For Mg3ZnO4 (Cmmm), we search for the biaxial strain in the (001) plane that gives a band gap of 5.1 eV within 0.1 eV. The calculations use HSE06+D3(BJ)-ATM in the unnamed code. The crystal structures come from an earlier relaxation with PBEsol. Calculations are possible at -1.2, 0, +1.2 and +2.4 % and at no intermediate or further settings.

At 0 %, the first run yields 5.3 eV.

The result exceeds the target, but one run alone does not indicate the direction. A second run at −1.2 % gives 5.4 eV.

The last two runs, joined by a straight line, point to about +2.4 %. At +2.4 %, the nearest available setting, the result is 4.8 eV.

Between 0 % and +2.4 % the result passes the target, so we run at +1.2 % next. This gives 5.1 eV.

This is close enough to the target of 5.1 eV, which ends the search after four runs.